At which biaxial strain in the (0001) plane does the volume per atom of ScGa2InO6 (R3) come to 10.68 Å³? We accept results within 0.02 Å³. The calculations use PBEsol in VASP. Only the following settings are possible for the runs: -3, -2, -1 and 0 %.

At 0 %, the first run gives 10.92 Å³. It is known that stretching a crystal usually gives it more volume. The current value is too high, so the next setting was -2 %. This run gave 10.68 Å³. This is within the tolerance, and the search is finished.